### Finding the biaxial strain in the (110) plane that gives AgGaS2 (I-42d) a target maximum zone-centre phonon frequency without LO shift

At which biaxial strain in the (110) plane does the maximum zone-centre phonon frequency without LO shift of AgGaS2 (I-42d) come to 317.4 cm⁻¹, within 2.0 cm⁻¹? Calculations with PET-OMat-S in UPET 0.3.1 answer the question. Runs exist only at the following settings: -3, -1.5, 0, +1.5 and +3 %.

Starting at 0 %, the calculation gives 333.1 cm⁻¹. Since the value is too high and one run gives no direction, the next run goes to -3 %. It returns 353.8 cm⁻¹.

That step points the wrong way, so we try +1.5 %, on the other side, and obtain 325.3 cm⁻¹. From a linear estimate through the last two points, the target lies near +2.7 %. We take +3 %, the nearest setting, and get 317.4 cm⁻¹. The target, 317.4 cm⁻¹, is reached within the tolerance, and the search stops.